# Share of In replaced by Nb required for a target lattice parameter a in InAs (zinc blende)

At which share of In replaced by Nb does the lattice parameter a of InAs (zinc blende) come to 6.0999 Å, within 0.0040 Å? Calculations with MACE-MPA-0+D3(BJ) in MACE 0.3.16 answer this. Runs are possible at 0, 6.25, 12.5 and 25 % and at no other setting.

The first run, at 6.25 %, gives 6.1127 Å.

The value is above the target. With only one run it is not yet clear which direction lowers it, so the next run is at 25 %, which gives 6.0544 Å.

A linear estimate from the last two runs puts the target at about 10.4 %. We run the nearest available setting, 12.5 %, and get 6.0981 Å.

That is within the accepted range of the target, so the search finishes here.